Among 10 crystals that contain lead, we look for one with a formation energy of -0.396 eV/atom, within 0.070 eV/atom. We calculate candidates one by one with PBE in GPAW 26.7.0.

The table lists the volume per atom of every candidate, taken from earlier calculations.

| candidate | structure | volume per atom (Å³) |
|---|---|---|
| MgPb2Te2Se | I4mm | 30.765 |
| CuPbOF | P4/nmm | 14.436 |
| LaAlPbO4 | I4mm | 13.286 |
| TaPb2BiO6 | P4/mmm | 15.663 |
| GePbO4 | I4_1md | 12.196 |
| Cd5Pb3Te8 | Cm | 36.355 |
| CdPb2Se3 | P-3m1 | 27.638 |
| V3Ge4Pb | Amm2 | 17.721 |
| GePb4C3 | Cm | 21.162 |
| Li2GaPb | P4/mmm | 19.473 |

Among crystals that contain lead, a larger volume per atom mostly goes with a higher formation energy, according to earlier results. This guides our next pick.

We start with MgPb2Te2Se, whose formation energy comes out at -0.568 eV/atom.

Too low. A larger volume per atom should help, so we try Cd5Pb3Te8 (36.355 Å³) and get -0.357 eV/atom.

Cd5Pb3Te8 gives -0.357 eV/atom, which meets the target of -0.396 eV/atom.